# The pressure needed for a given volume per atom of ReMoN2O2 (Pc)

This section finds the pressure at which the volume per atom of ReMoN2O2 (Pc) comes to 10.08 Å³, within 0.01 Å³, using calculations with PBE in VASP 6.6.1. Calculations are available only at 0, 2, 4 and 6 GPa.

The search begins at 0 GPa, which gives 10.16 Å³. So far the value is too high. It is known that pressure lowers the volume per atom, and this points to 2 GPa as the next setting. The calculation there gives 10.08 Å³. This meets the target of 10.08 Å³ within the tolerance, which ends the search.